Target elastic constant C11 within crystals of two elements

This search goes through 10 crystals of two elements, one at a time, until one shows an elastic constant C11 of 74.09 GPa within 10.00 GPa. Method: SevenNet-0 in SevenNet. Earlier calculations give the volume per atom of every candidate:

```
candidate    structure  volume per atom (Å³)
KPb2       cubic Laves                37.014
HfO2            rutile                12.718
CdSe          wurtzite                29.973
Na2S          P6_3/mmc                20.720
Mg3Bi2           Pn-3m                32.337
Ta3Cu2          I4/mmm                15.971
CdS           wurtzite                26.267
NiW3             Fm-3m                15.035
KSn2       cubic Laves                32.659
RuW            WC type                15.119
```

In crystals of two elements, volume per atom is a useful guide, since earlier results mostly pair a larger volume per atom with a lower elastic constant C11. The first candidate is KSn2. Its elastic constant C11 comes out as 40.50 GPa. Since the value is too low, CdSe is tried next for its smaller volume per atom of 29.973 Å³. It gives 61.98 GPa. A linear estimate from the last two results points to a volume per atom near 28.459 Å³. The closest remaining candidate is CdS, at 26.267 Å³, which gives 70.04 GPa. This is the crystal sought, and the search ends.